The question is which of 11 films that contain nitrogen has a band gap of 1.25 eV, within 0.06 eV. The band gap is calculated for one candidate at a time with PBEsol in Quantum ESPRESSO.

The mean nearest-neighbour distance of each candidate, known from earlier calculations, is listed in the table below.

| candidate | crystal structure | film | mean nearest-neighbour distance (Å) |
|---|---|---|---|
| YSc4N5(100) | I4/m | 3.6 Å | 2.09 |
| ZrWN2(11-20) | P-6m2 | 7.3 Å | 2.08 |
| ZrN(001) | rock salt | 4.6 Å | 2.22 |
| AlGaInN3(010) | Cm | 6.5 Å | 1.89 |
| ScGaN2(11-20) | R3m | 5.0 Å | 1.93 |
| ScAlInN3(11-20) | P3m1 | 9.4 Å | 2.05 |
| Zr2N(001) | rutile | 4.9 Å | 2.12 |
| MgSiN2(110) | I-42d | 8.1 Å | 1.79 |
| InN(110) | rock salt | 11.5 Å | 2.27 |
| AlBPN(11-20) | P3m1 | 9.5 Å | 1.71 |
| CdSiN2(11-20) | R3m | 7.8 Å | 1.82 |

For films that contain nitrogen, earlier results indicate that the band gap is mostly smaller when the mean nearest-neighbour distance is larger. This trend was applied when selecting candidates.

1. For ScAlInN3(11-20), the first candidate, a band gap of 0.40 eV is calculated.
2. Since the value is too low, a smaller mean nearest-neighbour distance is looked for. AlGaInN3(010) (1.89 Å) is chosen and gives 1.25 eV.

The target of 1.25 eV is met within the tolerance, so this crystal is the one that was looked for.